### Searching films with (110) faces for a given ionisation energy

The question here is which of 12 films with (110) faces reaches an ionisation energy of 4.58 eV, within 0.10 eV. Candidates are calculated one after the other with HSE06@PBE, using GPAW 26.7.0. The geometries were not relaxed with the method used for the values here, but with PBE.

The following table collects the band gap of the candidates, as found in earlier calculations.

```
candidate,crystal structure,film,band gap (eV)
RbNaICl(110),P4mm,6.5 Å,4.98
NaCl(110),rock salt,16.1 Å,5.61
Cs2PbCl6(110),Fm-3m,7.7 Å,2.74
Pb3SeS2(110),I4/mmm,6.1 Å,1.94
Na2BrF(110),P4/mmm,11.2 Å,6.08
MgTe(110),zinc blende,6.9 Å,3.06
Ga2InP3(110),Cmc2_1,7.8 Å,2.45
GaAs(110),zinc blende,8.1 Å,1.67
SnSe2(110),I-42d,22.3 Å,1.96
In3SbP2(110),–,"13 Å, Sb at the surface",0.90
AgIO4(110),I-42m,7.4 Å,2.16
CsRbGeF6(110),F-43m,6.4 Å,8.24
```

Earlier results for films with (110) faces show that those with a larger band gap mostly have a higher ionisation energy. This guides the choice of candidates.

The search begins with NaCl(110), which gives 7.31 eV.

That is above the target. The next candidate therefore has a smaller band gap: Pb3SeS2(110), at 1.94 eV, which gives 4.81 eV.

By a linear estimate from the last two results, the target corresponds to a band gap near 1.60 eV. The closest remaining candidate is GaAs(110) (1.67 eV), which yields 5.33 eV.

Against the rule of thumb, the result moved away from the target with GaAs(110). The band gap does not account for everything, so the search goes on. To bring the result down, the search picks a crystal with a smaller band gap: In3SbP2(110) (0.90 eV). It gives 4.59 eV.

This crystal fits the search, and no further candidates are needed.